**Dependence of the strain normal to the plane of ZrHf3C2N2 (C2/m) on biaxial strain in the (001) plane**

At which biaxial strain in the (001) plane does the strain normal to the plane of ZrHf3C2N2 (C2/m) come to 1.316 %, within 0.100 %? The question is addressed by calculations with PET-OMat-S, carried out in UPET 0.3.1. Calculations are available only at -2.4, -1.2, +1.2 and +2.4 %, so the question can be answered only for these settings.

A first calculation is made at +1.2 % and gives -0.628 %. As the result is too low and a crystal that is stretched in a plane usually gets thinner across it, the search moves to -2.4 %. That run gives 1.374 %. After two runs, the setting -2.4 % yields 1.374 %, which meets the target of 1.316 %.